## Finding the pressure for a target lattice parameter c in ZnSiN2 (P3m1)

The goal is a lattice parameter c of 5.2171 Å for ZnSiN2 (P3m1), within 0.0040 Å. The setting varied is the pressure. Calculations use PBE in VASP 6.6.1. The available settings are limited to 0, 3, 6 and 9 GPa.

At 0 GPa, the first run gives 5.2712 Å.

The current value is too high. It is known that pressure usually shortens the lattice parameters. The search therefore moves to 6 GPa, which gives 5.2191 Å. This value lies within the tolerance. The search is complete after two runs.